For 8 palladium-doped crystals, the task is to find one whose change in volume per atom equals 1.647 % within 0.030 %, by calculating the change in volume per atom of single candidates in UPET with PET-OMat-S. The distance to the site's neighbours of each candidate is known from earlier calculations and is listed below.

```
candidate  crystal structure                                                             defect  mean distance to neighbours (Å)
Pt                       fcc                                         Pd-doped, cell of 27 atoms                            2.801
Al2CoNi              Heusler                                         Pd-doped, cell of 32 atoms                            2.566
Al4CoAg                 R-3m                                         Pd-doped, cell of 24 atoms                            2.566
Co3W                P6_3/mmc                                         Pd-doped, cell of 24 atoms                            2.593
CoSi2                   R-3m  Pd-doped, −1% biaxial strain in the (111) plane, cell of 24 atoms                            2.450
AlNiCuRu               F-43m                                         Pd-doped, cell of 32 atoms                            2.626
MnNiSb          half-Heusler                                         Pd-doped, cell of 24 atoms                            2.654
LiTaO3                   R3c                                         Pd-doped, cell of 40 atoms                            2.354
```

For palladium-doped crystals, earlier results indicate that the change in volume per atom is mostly smaller where the distance to the site's neighbours is larger. The candidates are chosen on this basis.

Pd-doped LiTaO3 was calculated first and yielded 2.197 %. Since the value was above the target, Pd-doped CoSi2 was tried next, with a larger distance to the site's neighbours of 2.450 Å. The result was 2.469 %. Contrary to expectation, Pd-doped CoSi2 gave a result further from the target, so the distance to the site's neighbours cannot serve as the sole guide. Further candidates are considered. As the last result is too high, Pd-doped Al2CoNi, with a larger distance to the site's neighbours (2.566 Å), was calculated next and gave 1.648 %. The target of 1.647 % is thereby met within the tolerance, and this crystal is identified as the one sought.